## Finding the pressure that gives Ba2CdWO6 (Fm-3m) a chosen density

For Ba2CdWO6 (Fm-3m), the question is at which pressure the density reaches 7.537 g/cm³, within 0.030 g/cm³. Calculations with SevenNet-l3i5 in SevenNet answer it one run at a time. The calculations can only be carried out at a fixed set of settings, namely 0, 3, 6 and 12 GPa.

A first calculation at 0 GPa yields 7.217 g/cm³. With the current result too low, physics offers a clear hint: pressure raises the density. Following that hint, the search moves to 3 GPa, which gives 7.394 g/cm³. A straight line through the last two runs reaches the target at about 5.4 GPa. The nearest available setting is 6 GPa, which gives 7.557 g/cm³. This run, at 6 GPa, gives 7.557 g/cm³ and meets the target. In all, three runs were needed.